Which of the 8 crystals that contain phosphorus has a longitudinal speed of sound of 4.691 km/s, to within 0.040 km/s? Calculations with PET-OMAD-S in UPET answer this, taking one candidate at a time.

The mean nearest-neighbour distance of each candidate is known from earlier calculations and is listed below.

\begin{tabular}{lr}
\hline
candidate & mean nearest-neighbour distance (Å) \\
\hline
Al3GaAs2P2 (Pm) & 2.39 \\
AlGaIn4P6 (P3m1) & 2.46 \\
HfP (rock salt) & 2.59 \\
Ga4SbAs2P (I-42m) & 2.42 \\
Mg3Sb2P4 (P-43m) & 2.63 \\
AlTlAsP (R3m) & 2.49 \\
Al2In3AsP2N2 (Pm) & 2.19 \\
Al3GaSb3P (Amm2) & 2.52 \\
\hline
\end{tabular}

Rule from earlier results, limited to crystals that contain phosphorus: a larger mean nearest-neighbour distance mostly goes with a lower longitudinal speed of sound. This rule guides the choice. Run 1: AlGaIn4P6, 5.126 km/s. The value is above the target, which calls for a larger mean nearest-neighbour distance. Al3GaSb3P, at 2.52 Å, gives 4.684 km/s. Al3GaSb3P meets the target with 4.684 km/s.